For Al4Sb3As (Amm2), the share of Al replaced by In required to bring the density to 4.94 g/cm³, within 0.08 g/cm³, was established by a series of PBEsol calculations with the unnamed plane-wave code. Only the settings 0, 25, 50, 75 and 100 % could be sampled in the calculations.

At 0 %, a value of 4.13 g/cm³ was obtained.

The first run was performed at an end of the range of settings and fell short of the target. The remaining candidates therefore lay on one side only, and the calculation was repeated with 50 %, giving 4.99 g/cm³. With this value, the target is reproduced within the tolerance, and the search was terminated.